Which of 12 crystals of three elements has a band gap of 1.08 eV, within 0.10 eV? Candidates were calculated one at a time using PBE in GPAW with local orbitals. Before these calculations, all structures were relaxed with PBEsol. The mean atomic mass of each candidate was already known and is listed below.

| candidate | mean atomic mass (u) |
|---|---|
| ZrHfN2 (Fdd2) | 74.4 |
| LiCuBr2 (Pmn2_1) | 57.6 |
| In4SeS3 (Pm) | 79.3 |
| GaAlAs2 (P2/m) | 61.6 |
| ZnSiN2 (Pna2_1) | 30.4 |
| Ga4SeS3 (Pm) | 56.8 |
| Ge2SiN4 (Pm) | 32.8 |
| GaCuSe2 (P4/mmm) | 72.8 |
| CdSnP2 (R3m) | 73.3 |
| ZnCdTe2 (P-4m2) | 108.2 |
| Cu6PtIr (P-6m2) | 96.1 |
| CdHgS2 (P-4m2) | 94.3 |

The candidates were ordered using a trend found in earlier results for crystals of three elements: those with a higher mean atomic mass mostly had a smaller band gap.

A first calculation for GaCuSe2 returned 0.00 eV.

With the result too low, the search moved to a lower mean atomic mass: Ga4SeS3 (56.8 u), which gave 1.77 eV.

The last two results, joined by a straight line, indicated a mean atomic mass of roughly 63.0 u. The next candidate was GaAlAs2 (61.6 u), giving 0.15 eV.

A straight line through the last two results put the target at a mean atomic mass of about 58.8 u. Of the remaining candidates, LiCuBr2 came nearest (57.6 u) and gave 1.15 eV.

This crystal matched the requirement, and the search ended after four runs.